## Which strain along [100] under uniaxial stress gives GdScO3 (Pnma) the density we want

This search looks for the strain along [100] under uniaxial stress that gives GdScO3 (Pnma) a density of 6.46 g/cm³, within 0.01 g/cm³. All runs use PET-OMat-S in UPET. Runs can only be done at the following settings: -3, -1.5, 0, +1.5 and +3 %.

We start at 0 % and get 6.49 g/cm³. So far the result is too high. The physics helps here: stretching a crystal usually lowers its density. Following that, we go to +3 %, which gives 6.43 g/cm³. From a straight line through the last two points, the target should be at roughly +1.5 %. At +1.5 %, the nearest setting, we get 6.46 g/cm³. This is close enough to the target of 6.46 g/cm³, which ends the search after three runs.